Problem: find the pressure for which the Fermi velocity of HfMoN2 (P-6m2) equals 2.66 ×10⁵ m/s within a tolerance of 0.01 ×10⁵ m/s. Calculations use PBE in Elk. The geometries used here come from an earlier relaxation with PBEsol. Consider only 0, 3, 6, 9 and 12 GPa, since runs at any other setting are not possible here.

Start with 0 GPa. The result is 2.48 ×10⁵ m/s. At the outermost setting the value is too low. The remaining candidates all lie on one side, and the next is 3 GPa. This run gives 2.53 ×10⁵ m/s. A straight line through the last two runs reaches the target at about 10.8 GPa. The nearest available setting is 12 GPa, which gives 2.66 ×10⁵ m/s. This meets the target of 2.66 ×10⁵ m/s within the tolerance. The search ends after three runs.